Question: for which pressure is the change in volume per atom of SiGe (zinc blende) equal to -4.037 %, within 0.200 %? I settle it with calculations at the Tersoff level in LAMMPS. Runs are only possible at 1, 2, 3 and 4 GPa.

At 1 GPa I obtain -1.128 %.
Starting from the extreme setting gave a value that is too high, so I move inward to 3 GPa. The result is -3.193 %.
I draw a straight line through the last two results. It meets the target near 3.8 GPa, so I run at 4 GPa, the closest setting, and get -4.146 %.
With this I have met the target of -4.037 % after three runs.

I collect all of these runs in the following table, in the order in which I made them.

| pressure (GPa) | change in volume (%) |
|---|---|
| 1 | -1.128 |
| 3 | -3.193 |
| 4 | -4.146 |